The aim here is to find the strain along [0001] under uniaxial stress at which AlGa2InO6 (R3) has a density of 5.906 g/cm³, give or take 0.007 g/cm³. Each run uses PBE in SIESTA. The available settings are limited to -2, -1, 0, +1 and +2 %.

The first run, at -1 %, gives 5.978 g/cm³. The value so far is too high. Since stretching a crystal usually lowers its density, the next run uses +1 %, which gives 5.907 g/cm³. With 5.907 g/cm³ at +1 %, the target of 5.906 g/cm³ is met, after two runs.